Search over biaxial strain in the (100) plane for a chosen density in NbWSi4 (C2/m)

Runs with PET-OMat-S in UPET 0.3.1 are used to find the biaxial strain in the (100) plane at which NbWSi4 (C2/m) has a density of 7.30 g/cm³, to within 0.01 g/cm³. Calculations are available only at the following settings: 0, +0.75, +1.5 and +2.25 %.

The first run, at +0.75 %, gives 7.46 g/cm³. It is known that stretching a crystal usually lowers its density. With the current value too high, the next run therefore uses +1.5 % and returns 7.38 g/cm³. A linear estimate from the last two runs puts the target at about +2.25 %. The closest setting available is +2.25 %, and it gives 7.30 g/cm³. The result agrees with the target of 7.30 g/cm³ within the tolerance, so the search stops here.

Below, the runs set out above are listed in full, in the order in which they were made.

```
strain (%)	density (g/cm³)
0.75	7.46
1.5	7.38
2.25	7.30
```